**Selecting from crystals that contain zinc by their formation energy**

The aim is to find, among 13 crystals that contain zinc, a crystal whose formation energy is -1.631 eV/atom within 0.060 eV/atom. We calculate one candidate after another, using PBEsol in VASP 6.6.1.

The mean atomic mass of each candidate is already known and is listed below.

| candidate | mean atomic mass (u) |
|---|---|
| MgZn2SnO4 (P3m1) | 42 |
| Hf4ZnAl6Ag (C2/m) | 87 |
| ZnAlGaSiAs4 (I-4) | 61 |
| Zn3Sn2Te4Se (Cm) | 102 |
| Mg2ZnO3 (P6_3mc) | 27 |
| Mn4ZnO8 (R-3m) | 32 |
| La3Zn2Tl (P-3m1) | 125 |
| Mg2Zn2Cd4Te5Se3 (Pm) | 94 |
| LaZn2Ni (Cmmm) | 82 |
| Zn4CdFeAu2 (R-3m) | 103 |
| Zn2CdTe3 (I-4m2) | 104 |
| ZnCd2HgS4 (Amm2) | 77 |
| Zn2C (Pnnm) | 48 |

For crystals that contain zinc, earlier results suggest that the formation energy is mostly higher where the mean atomic mass is higher. We let this guide the search. The first candidate is Zn3Sn2Te4Se, and its formation energy comes out as -0.223 eV/atom. The result is above the target, so we pick a crystal with a lower mean atomic mass. Zn2C, at 48 u, gives 0.633 eV/atom. The rule of thumb fails for Zn2C, whose result lies further from the target. So the mean atomic mass is not all that counts. We continue. To bring the result down, we choose Mg2ZnO3, whose mean atomic mass is lower at 27 u. The calculation gives -2.304 eV/atom. Drawing a straight line through the last two points, we expect the target at a mean atomic mass of roughly 32 u. Mn4ZnO8, with 32 u, is nearest among those left. Its result is -1.638 eV/atom. This is the crystal we were looking for, and the search ends here.